For TaS2 (single layer), the biaxial strain in its plane is sought at which the mean nearest-neighbour distance amounts to 2.489 Å, with a tolerance of 0.002 Å. Calculations with PBE in CP2K serve to find it. The settings open to calculation are restricted to -2, -1, 0, +1 and +2 %.

The search is begun at -1 %, where 2.470 Å is obtained.

Because the current result is too low and stretching a crystal usually moves its atoms apart, the search proceeds to +1 %. The value found there is 2.488 Å. The deviation from the target of 2.489 Å is within the tolerance, so the search stops here, after two runs in all.